## Finding the pressure that gives MgGeBiP (R3m) a chosen lattice parameter a

Using revPBE in SIESTA, we look for the pressure that brings the lattice parameter a of MgGeBiP (R3m) to 3.47 Å, within 0.01 Å. The answer has to come from a fixed set of settings, because runs are possible only at 0, 2, 4 and 8 GPa.

We begin at 0 GPa, which gives 3.67 Å. The value so far is too high. Since pressure usually shortens the lattice parameters, we move to 4 GPa, which gives 3.55 Å. The last two runs, joined by a straight line, put the target at about 6.7 GPa. We take 8 GPa as the nearest setting and find 3.47 Å. With this value inside the tolerance, the search is complete after three runs.

For reference, the table sets out all the runs so far, from first to last.

```
pressure (GPa)  a (Å)
0                3.67
4                3.55
8                3.47
```